Target: a mean nearest-neighbour distance of 2.5830 Å ± 0.0007 Å for Ge4Te2SeS (Pm). The setting varied is biaxial strain in the (001) plane, and each run is an r2SCAN+rVV10 calculation in VASP. The available settings are limited to -2.4, -1.6, -0.8 and 0 %.

The first run, at -0.8 %, gives 2.5892 Å. The current value is too high, and stretching a crystal usually moves its atoms apart. The search therefore continued with -2.4 %, which produced 2.5817 Å. The target lies between the results at -2.4 % and -0.8 %, so -1.6 %, between the two, is tried next. It gives 2.5854 Å. No setting meets the target. The results for the neighbouring settings -2.4 % and -1.6 % lie either side of 2.5830 Å, but neither falls within the tolerance. The closer of the two is -2.4 %, at 2.5817 Å, and a straight line between them reaches 2.5830 Å at about -2.12 %.